## Screening elastic constants C44 of crystals of three elements

Using PBEsol+D3 in SIESTA 5.4.2, candidates from 8 crystals of three elements are calculated one after the other until one has an elastic constant C44 within 4.0 GPa of 26.4 GPa.

Known mean nearest-neighbour distances of the candidates, taken from earlier calculations:

```
candidate         mean nearest-neighbour distance (Å)
MgBe2P2 (P-3m1)                                 2.271
Zn4TeSe3 (P-43m)                                2.469
MgBe2N2 (P-3m1)                                 1.845
GaTlSe2 (I4/mcm)                                2.645
ZnGa2O4 (spinel)                                1.975
MgBe2As2 (P-3m1)                                2.362
Mg3Te2S (I-4m2)                                 2.618
Ag2SiF6 (Fm-3m)                                 1.928
```

Previous data on crystals of three elements link a larger mean nearest-neighbour distance to a lower elastic constant C44 in most cases, and that steers which candidate comes next. Starting with ZnGa2O4, the result is 108.2 GPa. Above target, so the next pick is MgBe2As2, whose mean nearest-neighbour distance, 2.362 Å, is larger. Result: 26.1 GPa. That matches the target within tolerance, and the search ends with this crystal.